### Selecting among crystals that contain nitrogen by mean nearest-neighbour distance

Which of 15 crystals that contain nitrogen has a mean nearest-neighbour distance of 1.942 Å, within 0.020 Å? To answer this, the mean nearest-neighbour distance is calculated for one candidate at a time with MACE-MPA-0 in MACE. For every candidate, the mean atomic mass is known in advance:

```
candidate    structure  mean atomic mass (u)
Al2InBN4            Cm                    29
ZrTiMoN3          P3m1                    46
Y2Al3GaN6           Cm                    34
Hf6CN5            C2/m                    96
YAl2Ga4InN8         Cm                    41
BN           NiAs type                    12
MnBeN2        P6_3/mmc                    23
TaRuCN            P3m1                    77
Al4As3N            R3m                    43
Zr4Hf2C3N3        C2/m                    67
ZrTaNb2N4           Cm                    64
Hf2TiN3           Immm                    74
Ta2WN3              P3                    98
Y6ScBN8           P2/m                    44
InAlN2           I-42d                    42
```

Previous work on crystals that contain nitrogen shows that a higher mean atomic mass usually goes with a larger mean nearest-neighbour distance. Within crystals that contain nitrogen, this serves as a guide when choosing which candidate to calculate.

Beginning with TaRuCN, the result is 2.089 Å.

The value is too high. A crystal with a lower mean atomic mass is taken next, ZrTaNb2N4 (64 u), and gives 2.211 Å.

This goes against the rule of thumb: ZrTaNb2N4 lies further from the target, showing that mean atomic mass is not the whole story. The search goes on. Since the result exceeds the target, MnBeN2 is chosen next for its lower mean atomic mass of 23 u. Its value is 1.934 Å.

This is the crystal sought, as its value is close enough to 1.942 Å.